### Screening crystals that contain phosphorus for a specified elastic constant C33

The task is to find, among 9 crystals that contain phosphorus, a crystal with an elastic constant C33 of 127.0 GPa within 9.0 GPa. We use PET-OMAD-S in UPET 0.3.1 and treat the candidates one by one.

Earlier calculations give the mean nearest-neighbour distance of each candidate, as the following table lists.

```
candidate  structure  mean nearest-neighbour distance (Å)
BaCu2AsP        P4mm                                 2.49
Na2Mg3P2S     P4/mmm                                 2.61
Co2PF           R-3m                                 2.21
InBPN            R3m                                 1.81
Al3P2N          P3m1                                 2.13
AlIn2AsP2       P3m1                                 2.47
Ga5AsP2N2        R3m                                 2.13
Mg2CuAsP        P3m1                                 2.52
Ca2PI           R-3m                                 2.95
```

The choice of the next candidate follows a trend seen in earlier results for crystals that contain phosphorus: a larger mean nearest-neighbour distance mostly comes with a lower elastic constant C33.

A first calculation, for Ca2PI, returns 50.8 GPa.

We are below the target and move to Na2Mg3P2S, whose mean nearest-neighbour distance of 2.61 Å is smaller. This gives 124.2 GPa.

This is the crystal the search looks for, and the search ends after two runs.